We looked for the biaxial strain in the (010) plane at which the mean nearest-neighbour distance of MnFeNi2 (Pmmm) comes to 2.472 Å, allowing a tolerance of 0.003 Å. Each run used PBEsol in VASP 6.6.1. Calculations are available only at the following settings: -1.5, -0.75, 0, +0.75 and +1.5 %.

At 0 %, the starting point, the result is 2.458 Å. The value so far is too low. Since stretching a crystal usually moves its atoms apart, the next setting to try is +1.5 %, which gives 2.480 Å.

A straight line through the last two runs reaches the target at about +0.95 %. The nearest available setting is +0.75 %, which gives 2.471 Å. That meets the target within the tolerance, which ends the search after three runs.

The runs described in this entry are summarised below, in the order in which they were run.

```
strain (%)  mean nearest-neighbour distance (Å)
0                                         2.458
1.5                                       2.480
0.75                                      2.471
```